Aim: find the strain along [110] under uniaxial stress at which SiC (zinc blende) has a volume per atom of 10.50 Å³, within 0.01 Å³, using r2SCAN in VASP. The only available settings are 0, +1.2, +2.4 and +3.6 %.

The first run, at +3.6 %, gives 10.59 Å³.

Stretching a crystal usually gives it more volume. With the current value too high, the next setting is +1.2 %, which yields 10.41 Å³.

A straight line through the two latest runs hits the target at about +2.4 %. At +2.4 %, the nearest available setting, the result is 10.50 Å³.

This meets the target of 10.50 Å³ within tolerance, and no further runs are needed.